At which share of Ge replaced by Si does the longitudinal speed of sound of ZrFe6Ge6 (P6/mmm) come to 6.77 km/s, within 0.05 km/s? We run MACE-MPA-0 calculations in MACE 0.3.16 to find out. At present the workflow accepts just the settings 16.7, 50, 83.3 and 100 %.

We start at 16.7 % and get 5.90 km/s. Because the first run starts at the end of the available range and falls short of the target, the search continues only on the remaining side. Setting 83.3 % follows and yields 6.78 km/s.

That meets the tolerance, and the search for 6.77 km/s ends here. By interpolation, the setting for exactly 6.77 km/s is about 82.5 %.